**Which biaxial strain in the (0001) plane gives Si3N4 (P31c) the right minimum direct gap**

Here we're looking for the biaxial strain in the (0001) plane that gives Si3N4 (P31c) a minimum direct gap of 6.709 eV, within 0.030 eV. The calculations are done with HSE06 in VASP. Before any of this, the crystal structures were relaxed using PBEsol. The runs are limited to -3, -2, -1 and 0 %, with nothing in between.

Starting at -2 %, we get 6.543 eV. That's too low, and from one run we can't tell which way to go, so we try -1 %. It gives 6.359 eV. If you draw a straight line through the last two points, it reaches the target near -2.9 %. So we go to -3 %, the closest available, and get 6.694 eV. That lands inside the tolerance around the target of 6.709 eV, so we stop.